Solution: the pressure needed for a given volume per atom of Zn2CdP2 (P-42m)

The task is to find the pressure at which Zn2CdP2 (P-42m) has a volume per atom of 19.20 Å³, to within 0.20 Å³. The volume per atom is calculated with PET-OMat-S in UPET. The available settings are 0, 5, 10 and 15 GPa, and no other values can be run.

The first run, at 0 GPa, gives 20.65 Å³. It is known that pressure lowers the volume per atom. Since the value so far is too high, this points the search toward 10 GPa, and that setting gives 18.33 Å³. A linear estimate based on the last two runs gives about 6.2 GPa. Running at the nearest setting, 5 GPa, yields 19.31 Å³. This is within the tolerance of the target, so the search ends here.